We're searching for the biaxial strain in the (001) plane that gives Mo (bcc) a density of 10.304 g/cm³, plus or minus 0.020 g/cm³, by running r2SCAN in the unnamed plane-wave code at several settings. Runs exist for -1.6, -0.8, 0, +0.8 and +1.6 %. Those are the only settings we can pick from.

Our first setting is 0 %, and it gives 10.191 g/cm³. The value so far is too low. We know that stretching a crystal usually lowers its density, so the next setting should lie on the side that corrects this. That points to −1.6 %, which gives 10.412 g/cm³. If we draw a straight line through the last two runs, it reaches the target at about −0.82 %. The nearest setting we can use is −0.8 %, and that gives 10.302 g/cm³. That meets the target of 10.304 g/cm³ within the tolerance. The search took three runs in total.